## Adjusting the biaxial strain in the (100) plane to reach a target volume per atom in SnPb (F222)

In this example, the biaxial strain in the (100) plane is sought at which the volume per atom of SnPb (F222) reaches 29.556 Å³, within 0.040 Å³. The question is answered by calculations with PBEsol in Quantum ESPRESSO. The choice of settings is limited, since a run can be set up only at -1, -0.5, 0, +0.5 and +1 %.

To begin with, a calculation is made at -1 %. It gives 28.771 Å³. The result obtained so far is too low. This can be corrected by using the fact that stretching a crystal usually gives it more volume. On that basis -0.5 % is chosen, giving 28.919 Å³. The value has moved towards the target, but not far enough. So the setting is moved further in the same direction, to 0 %, where 29.109 Å³ is obtained. A linear estimate from the last two runs puts the target at about +1.18 %. Since the nearest setting that can be used is +1 %, the next run is made there. It gives 29.548 Å³. This is within the tolerance, so the search is complete.

The runs are collected in the following table in the order in which they were carried out.

| strain (%) | volume per atom (Å³) |
|---|---|
| -1 | 28.771 |
| -0.5 | 28.919 |
| 0 | 29.109 |
| 1 | 29.548 |